### Biaxial strain in the (001) plane and the in-plane stress of Mg2Zn2TeSe3 (Fmm2)

The aim was to find the biaxial strain in the (001) plane that brings the in-plane stress of Mg2Zn2TeSe3 (Fmm2) to -0.9 GPa, within 0.1 GPa. I calculated it with PBE in VASP. I can only run the calculation at the following settings: -1.5, -0.75, +0.75 and +1.5 %.

At +1.5 %, the first run gives 0.8 GPa. So far the value is too high. Since more stretching needs more tensile stress, I moved to -0.75 %, which gives -0.4 GPa. A straight line through the two latest runs points to about -1.69 %. The nearest available setting is -1.5 %, where I obtained -0.9 GPa. That result lies close enough to the target of -0.9 GPa, and the search stops after three runs.

The table below lists all runs described above, in the order in which I made them.

\begin{tabular}{lr}
\hline
strain (\%) & in-plane stress (GPa) \\
\hline
1.5 & 0.8 \\
-0.75 & -0.4 \\
-1.5 & -0.9 \\
\hline
\end{tabular}